Runs with PBEsol in VASP 6.6.1 are used to find the thickness of a film with (11-20) faces at which MgCd3Te2S2 (R3m) reaches an electron affinity of 4.075 eV. A deviation of up to 0.030 eV is accepted. Runs are possible only at 4.3, 6.5, 8.7 and 10.8 Å.

We start at 4.3 Å. The result is 3.552 eV. The first run sat at the edge of the available settings. Its value came out too low. All remaining candidates lie on one side, and 6.5 Å is next. It yields 3.897 eV. Not far enough yet. Continuing in the same direction to 8.7 Å gives 4.071 eV. This is within the tolerance of the target, 4.075 eV. The search ends here, after three runs.